The aim was to identify, among 10 crystals that contain tellurium, a crystal whose elastic constant C12 is 41.9 GPa to within 2.0 GPa, with each candidate calculated in turn by PBEsol in GPAW. The formation energy of each candidate is known from earlier calculations and is listed in the following table.

| candidate | formation energy (eV/atom) |
|---|---|
| ZrSiTe (P4/nmm) | -0.8906 |
| NaAlTe2 (I4/mcm) | -0.6480 |
| Ge2TeSe (P4/mmm) | -0.1374 |
| Cd2HgTeS2 (P3m1) | -0.4172 |
| MgZnTe2 (P-4m2) | -0.5906 |
| Zn3Te2Se (I-4m2) | -0.4701 |
| LaTe (rock salt) | -1.6020 |
| CaMgTe2 (P3m1) | -1.0471 |
| ZnPb2Te2S (P-3m1) | -0.3367 |
| PdPtTe2 (P-3m1) | -0.3164 |

Earlier results for crystals that contain tellurium show that those with a higher formation energy mostly have a higher elastic constant C12. This guides the choice among the candidates.

We began with ZnPb2Te2S, whose elastic constant C12 comes out as 45.6 GPa. Being too high, this led us to a candidate with a lower formation energy, namely Cd2HgTeS2 (-0.4172 eV/atom), for which the calculation gives 42.3 GPa. As this value agrees with 41.9 GPa within the tolerance, this is the crystal sought, and the search ends here.